### Search over biaxial strain in the (001) plane for a set density of TiTaN2 (P4/mmm)

The question is which biaxial strain in the (001) plane brings the density of TiTaN2 (P4/mmm) to 10.737 g/cm³, within 0.020 g/cm³. Calculations with LDA in VASP answer it. Runs are possible only at 0, +0.8, +1.6 and +2.4 %.

Starting at 0 % yields 10.896 g/cm³. The value so far is too high. It is known that stretching a crystal usually lowers its density. This points to +0.8 %. The run there gave 10.750 g/cm³. This meets the target of 10.737 g/cm³ within the tolerance. The search stops after two runs.